# The biaxial strain in the (0001) plane that gives Rh2O3 (R-3c) a chosen band gap

For Rh2O3 (R-3c), the band gap depends on biaxial strain in the (0001) plane. The aim is a value of 0.424 eV, within 0.010 eV. The calculations are done with PBEsol in Quantum ESPRESSO 7.5. Before these calculations, the structures were relaxed. The method for that step was PBE. The settings at which a calculation may be performed are restricted to -0.8, 0, +0.8 and +1.6 %.

Start at 0 %. The result is 0.513 eV.
The value is too high. With one run, the direction is open. A second run at +0.8 % yields 0.429 eV.
This is within the tolerance. The search ends here.